The question was which biaxial strain in the (100) plane gave SrSnO3 (I4/mcm) a density of 6.43 g/cm³, within 0.02 g/cm³. It was answered with calculations using rigid-ion Morse in LAMMPS 22 Jul 2025. The set of settings at which runs could be made was restricted to -3, -1.5, 0, +1.5 and +3 %.

The first run, at 0 %, gave 6.31 g/cm³. The current value was too low, and stretching a crystal usually lowers its density. Accordingly, -1.5 % was chosen as the next setting. Its run gave 6.43 g/cm³. This was within the tolerance of the target, and the search ended after two runs.